**Search over biaxial strain in the (0001) plane for a chosen band gap of Si3N4 (P31c)**

Calculations with HSE06@PBE in GPAW were used to find at which biaxial strain in the (0001) plane the band gap of Si3N4 (P31c) came to 6.20 eV, within 0.02 eV. Before these calculations, all structures had been relaxed using PBE. The available settings were limited to -1, -0.5, 0, +0.5 and +1 %, and no runs were made at other values.

The first run, at 0 %, gave 6.10 eV.

With the result too low and no direction yet known, the next run was placed at -0.5 %. It gave 6.20 eV.

This was within the tolerance, and the search ended.